At what biaxial strain in the (010) plane does PbO (Pmn2_1) reach a density of 9.88 g/cm³, within 0.02 g/cm³? Calculations with rev-vdW-DF2 in VASP 6.6.1 can answer that, as follows. Only the following settings can be run: -1.6, -0.8, 0, +0.8 and +1.6 %.

I started at 0 %, which gives 9.72 g/cm³.

Here it helps to recall that stretching a crystal usually lowers its density. The value is currently too low, so the next run uses -1.6 % and gives 9.92 g/cm³.

The results at -1.6 % and 0 % bracket the target. A run at -0.8 %, in between, gives 9.82 g/cm³.

Between the neighbouring settings -1.6 % and -0.8 % the result passes through 9.88 g/cm³, but neither run lands within tolerance, so no setting qualifies. The nearest is -1.6 %, giving 9.92 g/cm³. A linear estimate between the two places the target near -1.28 %.